The surface energy is to be calculated, candidate by candidate, for 10 films that contain nitrogen until one matches 3.070 J/m² within 0.100 J/m². All runs use PBEsol in CP2K.

Earlier calculations give the mean nearest-neighbour distance of each candidate:

| candidate | crystal structure | film | mean nearest-neighbour distance (Å) |
|---|---|---|---|
| TaN(11-20) | WC type | 10.2 Å | 2.1516 |
| YAl2N3(10-10) | P-3m1 | 10.8 Å | 1.9681 |
| HfTi2CN2(010) | Immm | 8.8 Å | 2.1024 |
| AlN(0001) | P6_3/mmc | 10.5 Å | 1.9156 |
| CsCSN(100) | Pnma | 8.2 Å | 1.8036 |
| GeSnN2(010) | Ima2 | 7.7 Å | 1.9383 |
| Nb2CN(11-20) | P-3m1 | 10.5 Å | 2.1412 |
| LaNiBN(001) | P4/nmm | 14.9 Å | 1.9041 |
| Sc5AlN6(10-10) | P31m | 5.4 Å | 2.0166 |
| Ca2BrN(11-20) | R-3m | 7.3 Å | 2.4475 |

The choice of the next candidate follows a trend seen in earlier results for films that contain nitrogen: a larger mean nearest-neighbour distance mostly accompanies a higher surface energy.

The search begins with Sc5AlN6(10-10). Its calculated surface energy is 1.558 J/m². This is too low, so a crystal with a larger mean nearest-neighbour distance follows: TaN(11-20), with 2.1516 Å. It gives 3.466 J/m². The last two results, joined by a straight line, point to a mean nearest-neighbour distance of roughly 2.1236 Å. Nb2CN(11-20), with 2.1412 Å, is nearest among those left and returns 3.340 J/m². The result exceeds the target. We turn to HfTi2CN2(010), whose mean nearest-neighbour distance is smaller at 2.1024 Å, and obtain 1.603 J/m². Within the candidate set, the search yields no hit. The expected mean nearest-neighbour distance of the wanted crystal, inferred from the results and the guiding rule, lies between 2.1024 Å and 2.1412 Å. No untried candidate falls in this range. The closest computed value is 3.340 J/m², for Nb2CN(11-20).